Target: a mean nearest-neighbour distance of 2.33 Å ± 0.04 Å, sought among 13 crystals of space group C2. Each candidate is a separate r2SCAN calculation in VASP. The table below gives the known mean atomic mass for every candidate.

```
candidate,mean atomic mass (u)
Si2SnO6,30.10
AlGaInSbAs2,80.52
Cd4P6ICl,66.49
Al5BO,23.10
GeC3O8,19.72
Cd4GeSn3As8,92.36
TaNb3N4,64.46
Cd2Hg3Te4Se,141.60
Cu4SiSn3P8,55.39
Nb4AsP3,67.43
ZnCu2GeSe2S2,60.90
Al3GaRu2,58.80
TaNb2Al2W3,121.53
```

Among crystals of space group C2, a higher mean atomic mass has mostly gone with a larger mean nearest-neighbour distance in earlier results. The search used this as a guide.

The search begins with Cd4GeSn3As8, whose mean nearest-neighbour distance comes out at 2.57 Å.

To bring the value down, a candidate with a lower mean atomic mass is needed. Nb4AsP3, whose mean atomic mass is 67.43 u, gives 2.54 Å.

Too high. Moving to a lower mean atomic mass, the search takes Cu4SiSn3P8, at 55.39 u, which returns 2.31 Å.

This crystal meets the target within the tolerance, and the search finished after three runs.